### Searching among films that contain tantalum for a wanted density of states near the Fermi level

The goal is to find which of 16 films that contain tantalum has a density of states near the Fermi level of 1.22 states/eV per atom, within 0.03 states/eV per atom. The density of states near the Fermi level is calculated with PBEsol in the unnamed code, one candidate at a time.

The table below lists the mean nearest-neighbour distance of each candidate. These values come from earlier calculations.

| candidate | crystal structure | film | mean nearest-neighbour distance (Å) |
|---|---|---|---|
| TaVO4(010) | Cmmm | 6.7 Å | 1.920 |
| TaWMo(100) | – | 8 Å, Mo at the surface | 2.603 |
| Ta10B2C3S5(11-20) | – | 8 Å, B at the surface | 2.239 |
| Ta2NbV2Si2Ge2(001) | – | 13 Å, V at the surface | 2.587 |
| ZrTa2C3(100) | P2_1/m | 5.5 Å | 2.097 |
| YTa(001) | – | 10 Å, Ta at the surface | 3.085 |
| TaNb2N3(11-20) | P-6m2 | 5.9 Å | 2.098 |
| TaCo3(111) | Cu3Au type | 8.3 Å | 2.474 |
| TaNbC2(010) | R-3m | 9.4 Å | 2.155 |
| TaNbAsP(010) | Imm2 | 6.8 Å | 2.498 |
| Ta2Nb2C3(11-20) | R3m | 4.7 Å | 2.068 |
| TaNbIr2(101) | – | 9 Å, Ta at the surface | 2.684 |
| TaW2Si6(100) | C2/m | 15.8 Å | 2.578 |
| TiTaAl2Ag4(110) | – | 8 Å, Ta at the surface | 2.668 |
| TaNbSe8(100) | P422 | 5.9 Å | 2.438 |
| Ta2NbN3(10-10) | P-62c | 9.0 Å | 2.026 |

Among films that contain tantalum, a larger mean nearest-neighbour distance mostly goes with a higher density of states near the Fermi level. This is known from earlier results. It helps us choose the next candidate.

For the first run, I chose TaVO4(010). Its calculated density of states near the Fermi level is 0.47 states/eV per atom.

Since the value is too low, the search moves to a larger mean nearest-neighbour distance. The next candidate is TaWMo(100), with 2.603 Å. It gives 0.98 states/eV per atom.

This is too low. The next choice is TaNbIr2(101), which has a larger mean nearest-neighbour distance of 2.684 Å. Its result is 0.86 states/eV per atom.

With TaNbIr2(101), the search moved in the wrong direction. This goes against the rule of thumb. Other things besides the mean nearest-neighbour distance must matter. The next step follows. Since the value is too low, the search moves to a larger mean nearest-neighbour distance. The next candidate is YTa(001), with 3.085 Å. It gives 1.24 states/eV per atom.

The result lies within the tolerance. This crystal is the answer, found after four runs.